## Which of the crystals that contain carbon has the wanted minimum direct gap?

The search covers 9 crystals that contain carbon, looking for a minimum direct gap of 1.615 eV within 0.200 eV. I calculated the minimum direct gap for one candidate at a time, with r2SCAN in GPAW.

Here is the mean nearest-neighbour distance of each candidate, taken from earlier calculations:

```
candidate,mean nearest-neighbour distance (Å)
ZnGeCS (Pmm2),2.068
HfSi5C6 (P3m1),1.914
K2MgC2O6 (R-3m),1.624
CaC2 (rutile),1.662
MnCO3 (R-3c),1.470
CaAl2C2 (P-3m1),2.185
ZrC (P6_3mc),2.216
Lu3C2I (P-3m1),2.536
BaCO3 (R3m),1.582
```

A helpful pattern from earlier work on crystals that contain carbon is that those with a larger mean nearest-neighbour distance mostly have a smaller minimum direct gap. We can use that to decide which candidate to try.

For the first run I took ZnGeCS, and the result is 1.109 eV.

The value is too low. Going to a smaller mean nearest-neighbour distance leads to HfSi5C6 at 1.914 Å, which gives 1.585 eV.

That is close enough to 1.615 eV, so the search stops with this crystal.